Our task is to find, among 14 crystals of three elements, a crystal whose effective electron mass equals 1.21 mₑ within 0.05 mₑ. Calculations with LDA in VASP are carried out for one candidate at a time. The structures on which these results rest had been relaxed with PBEsol beforehand.

We begin from the values of band gap found in earlier calculations, which are given for each candidate in the table.

| candidate | band gap (eV) |
|---|---|
| Ca3PN (Pm-3m) | 0.65 |
| NbCoPb (half-Heusler) | 0.96 |
| Ti2N2O (Cmc2_1) | 2.04 |
| Al5BP6 (Cm) | 1.11 |
| Si3GeO8 (C2) | 4.48 |
| Ge5SnN8 (Pm) | 1.56 |
| Ga4InP5 (R3m) | 1.01 |
| ScInN2 (P4/mmm) | 0.61 |
| Al6GaP7 (R3m) | 1.38 |
| ZrTiO4 (Pnc2) | 3.08 |
| ZrHfO4 (Pnc2) | 4.36 |
| Zn4TeSe3 (P-43m) | 0.91 |
| ScInN2 (P-4m2) | 1.28 |
| ZrGeO4 (P4/nbm) | 3.52 |

Since earlier results for crystals of three elements show that a larger band gap mostly accompanies a larger effective electron mass, we let the band gap guide the choice. We begin with Ge5SnN8, for which the calculation gives 0.23 mₑ. Too low a value calls for a larger band gap. The next candidate is ZrGeO4, at 3.52 eV, and it yields 0.99 mₑ. A straight line through the last two results puts the target at a band gap of about 4.09 eV. Of the remaining candidates, ZrHfO4 comes nearest (4.36 eV), and it gives 1.22 mₑ. This crystal is therefore the one sought, and the search ends here.